A search for a set minimum direct gap across crystals of space group P2/m that contain bromine

Among 10 crystals of space group P2/m that contain bromine, we look for one whose minimum direct gap equals 0.41 eV within 0.10 eV. VASP calculates the minimum direct gap at the PBE+D3(BJ) level for one candidate at a time. Earlier calculations give the formation energy of each candidate, as listed below.

| candidate | formation energy (eV/atom) |
|---|---|
| Mg2Br3Cl | −1.7953 |
| CaCdBr4 | −1.6696 |
| InAgI2Br2 | −0.7529 |
| Sc2PBrCl2 | −1.5408 |
| AgSbBr4 | −0.6885 |
| TaSbBr8 | −0.9298 |
| LiInI2Br2 | −1.1683 |
| Al2PBrCl2 | −1.0677 |
| CuBiI2Br2 | −0.6254 |
| TaBiBr8 | −0.9789 |

Earlier results for crystals of space group P2/m that contain bromine show that a higher formation energy mostly goes with a smaller minimum direct gap. This guides the choice of the next candidate.

The first calculation, for Al2PBrCl2, returns a minimum direct gap of 1.93 eV.

Above target. Next comes CuBiI2Br2, with a higher formation energy (−0.6254 eV/atom), and the result is 0.36 eV.

This crystal satisfies the target of 0.41 eV within the tolerance, and the search closes after two runs.